Finding a wanted bulk modulus among crystals that contain oxygen

Among 11 crystals that contain oxygen, I wanted to find one with a bulk modulus of 182.51 GPa, allowing 3.00 GPa. Rather than calculating all of them, I computed the bulk modulus with rigid-ion Morse in LAMMPS for one candidate after another. I begin with the volume per atom of the candidates, known from earlier calculations and given in the table below.

| candidate | volume per atom (Å³) |
|---|---|
| BaO (NiAs type) | 20.89 |
| BaSr2Zr3O9 (P-3m1) | 14.51 |
| TiGeO4 (Cmmm) | 9.92 |
| MgZnO2 (R3m) | 11.88 |
| BaZrFe2O6 (R3) | 12.34 |
| ZrMn2GeO6 (R3) | 11.17 |
| CoSnO3 (R3c) | 11.24 |
| Ba3Zr2SnO9 (P-3m1) | 14.52 |
| SiGeO4 (F-43m) | 18.86 |
| Sc2Ti2O7 (Fd-3m) | 11.09 |
| Ca4Ti2SiGeO12 (I4/mmm) | 10.74 |

Earlier results for crystals that contain oxygen show that those with a larger volume per atom mostly have a lower bulk modulus. I use this to guide the choice of the next candidate. I began with SiGeO4, for which the bulk modulus comes out as 123.47 GPa. Too low. The next choice is therefore BaSr2Zr3O9, with a smaller volume per atom of 14.51 Å³. Its result is 181.05 GPa. The search is over: this is the crystal that meets the target of 182.51 GPa.